### Selecting one of the crystals that contain oxygen by its band gap

Among 15 crystals that contain oxygen, I looked for one with a band gap of 7.47 eV (within 0.20 eV), calculating candidates one by one with G0W0@HSE06 in VASP. Before these calculations, the structures were relaxed with a different method, PBEsol.

The mean atomic mass is already known for all candidates:

```
candidate           mean atomic mass (u)
Mg2GeO4 (spinel)                   26.46
Mg3ZnGe2O8 (R-3m)                  29.40
Zn2GeO4 (spinel)                   38.20
GeO2 (P4_12_12)                    34.88
MgAlGaO4 (Imma)                    26.43
Ca3ZrTi2O9 (P-3m1)                 30.08
Ti2N2O (Cmc2_1)                    27.95
Hf2N2O (I4/mmm)                    80.20
Li4GeO4 (Cmcm)                     18.27
In2Ag2S3O (Pm)                     69.69
Li4SnO4 (Cmcm)                     23.39
Si2N2O (Cmc2_1)                    20.04
InAgO2 (R-3m)                      63.67
KTlO (C2/m)                        86.49
SrMnSeO6 (P312)                    35.28
```

For crystals that contain oxygen, previous results indicate that the mean atomic mass and the band gap tend to move in opposite directions: where the mean atomic mass is higher, the band gap is mostly smaller. This informs the order of candidates. For the first candidate, SrMnSeO6, the band gap comes out as 3.95 eV. That is too low, so the next candidate should have a lower mean atomic mass: Li4GeO4, at 18.27 u. It gave 7.68 eV. Draw a straight line through the last two points. It reaches the target at a mean atomic mass of roughly 19.23 u. Si2N2O, at 20.04 u, is the closest match left. It gives 7.51 eV. This crystal is therefore the one that was sought.